We want a crystal with a shear modulus of 12 GPa, within 2 GPa, from a list of 15 crystals that contain indium. Method: PET-OMat-S, program: UPET, one candidate per run. From earlier calculations we already know the mean nearest-neighbour distance for every candidate. Here they are:

\begin{tabular}{lrr}
\hline
candidate & structure & mean nearest-neighbour distance (Å) \\
\hline
Al2GaIn5Sb2P6 & Fmm2 & 2.50 \\
In4Sb2AsP & P-42m & 2.70 \\
GaIn2As2P & Imm2 & 2.51 \\
InCuTeS & Cc & 2.45 \\
TiGa2InSb4 & Pmm2 & 2.73 \\
AlGaInSb3 & Cc & 2.72 \\
InCuAu2Sn2 & Immm & 2.82 \\
InTlCu2Se4 & I-4 & 2.50 \\
In2CdSnAs3P & Cm & 2.61 \\
AlIn7P8 & P-42m & 2.52 \\
Al2Ga3InN6 & Cm & 1.94 \\
LaIn3 & Cu3Au type & 3.39 \\
TiZnIn2N4 & P-6m2 & 2.07 \\
ScIn3C3 & P6\_3/mmc & 2.29 \\
In6AsP5 & P3m1 & 2.59 \\
\hline
\end{tabular}

In earlier results for crystals that contain indium, those with a larger mean nearest-neighbour distance mostly showed a lower shear modulus. So we lean on the mean nearest-neighbour distance when choosing. Starting with InCuTeS: 21 GPa. The last result is above the target, so the search moves to a larger mean nearest-neighbour distance. In6AsP5, with 2.59 Å, gives 30 GPa. The result for In6AsP5 goes against the guide, so there is more at play than mean nearest-neighbour distance. We keep going. Since the value exceeds the target, the next candidate is TiGa2InSb4, whose mean nearest-neighbour distance is larger at 2.73 Å. Its result is 10 GPa. This is the crystal we were looking for, found after three runs.